Which of 14 crystals that contain hafnium has a longitudinal speed of sound of 5.351 km/s, within 0.090 km/s? The longitudinal speed of sound is calculated with PET-OMat-S in UPET, one candidate at a time.

Before the search begins, the mean atomic mass is already available for every candidate, as shown below.

| candidate | mean atomic mass (u) |
|---|---|
| HfNiRuSi2 (I-4m2) | 79 |
| Hf3NbFe8 (P3m1) | 90 |
| HfCdSeO2 (P4/mmm) | 80 |
| Zr4HfC2N3 (R-3m) | 61 |
| HfNbGa4 (Pmmm) | 92 |
| HfTi2Te3 (P-62c) | 110 |
| Hf4CN3 (I4/mmm) | 96 |
| ZrHf5N6 (P-3m1) | 89 |
| HfMo2N3 (P-3m1) | 69 |
| Hf3VO8 (Cmmm) | 60 |
| Hf2TiCN2 (P-3m1) | 74 |
| Zr3Hf4IrSi8 (Pm) | 88 |
| Hf2PN (R-3m) | 100 |
| Hf2Nb3C2N3 (C2/m) | 70 |

Earlier data on crystals that contain hafnium show a tendency that helps here. Those with a higher mean atomic mass mostly have a lower longitudinal speed of sound, and the next candidate is chosen accordingly.

1. First calculated is ZrHf5N6, and the result is 5.841 km/s.
2. Because this is too high, we try Hf4CN3, which has a higher mean atomic mass (96 u), and obtain 5.853 km/s.
3. Contrary to the rule of thumb, Hf4CN3 takes the value further from the target. Clearly the mean atomic mass is not the only factor, and we go on. Since the result lies above the target, we turn to a crystal with a higher mean atomic mass. This is Hf2PN, at 100 u, and it gives 5.409 km/s.

That is within the tolerance of the target, and this crystal is the one we wanted.